This section seeks, among 9 films that contain platinum, one whose density of states near the Fermi level is 0.299 states/eV per atom within 0.020 states/eV per atom. Each candidate is calculated in turn with r2SCAN in the unnamed plane-wave code. Earlier calculations give the mean nearest-neighbour distance of each candidate, as listed below.

| candidate | crystal structure | film | mean nearest-neighbour distance (Å) |
|---|---|---|---|
| AgAu2Pt3(100) | C2 | 7.0 Å | 2.756 |
| Pd2Pt(001) | I4/mmm | 11.9 Å | 2.751 |
| PtSn4(001) | Ccce | 6.4 Å | 2.648 |
| Mg2TaPt3(110) | P4/mmm | 8.1 Å | 2.707 |
| BaPt4Si4(100) | I4/m | 16.9 Å | 2.478 |
| Li2Ga4PtRh(10-10) | R-3m | 3.8 Å | 2.522 |
| CoNi2PtSi6Ge2(11-20) | – | 8 Å, Pt at the surface | 2.344 |
| TiPt3(111) | Cu3Au type | 6.8 Å | 2.702 |
| Pt2SiGe(100) | Pmma | 7.5 Å | 2.447 |

Among films that contain platinum, a larger mean nearest-neighbour distance has mostly gone with a higher density of states near the Fermi level in earlier results, and the choice of candidates follows this.

A first calculation for PtSn4(001) yields 0.462 states/eV per atom.

Too high a result points to a smaller mean nearest-neighbour distance, and Li2Ga4PtRh(10-10), at 2.522 Å, is calculated next, yielding 0.476 states/eV per atom.

Against the rule of thumb, Li2Ga4PtRh(10-10) lands further from the target, which shows that mean nearest-neighbour distance alone does not decide the outcome. The search goes on. Next comes BaPt4Si4(100), chosen for its smaller mean nearest-neighbour distance of 2.478 Å because the last result was too high, and it yields 0.291 states/eV per atom.

With this result inside the tolerance, the search among crystals ends after three runs.